Task: pick out, from 10 crystals that contain niobium, one with a formation energy of -0.613 eV/atom (within 0.100 eV/atom). The formation energy comes from r2SCAN runs in the unnamed plane-wave code, one crystal per run.

Below is the mean nearest-neighbour distance for each candidate. These values come from earlier calculations.

```
candidate     structure  mean nearest-neighbour distance (Å)
Nb2AsC         P6_3/mmc                               2.3422
NbAl3Ni2         P4/mmm                               2.5343
TiNbAl4            Amm2                               2.7135
NbAlSiGeO8        I-4m2                               1.7274
Nb4MoC2N3         P-6m2                               2.2165
KLaNb2O6         P4/mmm                               2.1703
NbV5CoRh           Pmm2                               2.4181
NbVRuC            P-6m2                               2.2308
BaCaNb2O6        P4/mmm                               2.1752
CsRbK2Nb4O12     I4/mmm                               2.1832
```

In crystals that contain niobium, mean nearest-neighbour distance and formation energy mostly move together. Those with a larger mean nearest-neighbour distance tend to have a higher formation energy. We choose with this in mind. We begin with TiNbAl4. It gives -0.446 eV/atom. A smaller mean nearest-neighbour distance should bring the value down. So we try NbAl3Ni2, at 2.5343 Å. The result is -0.588 eV/atom. The search ends here. This crystal is the one.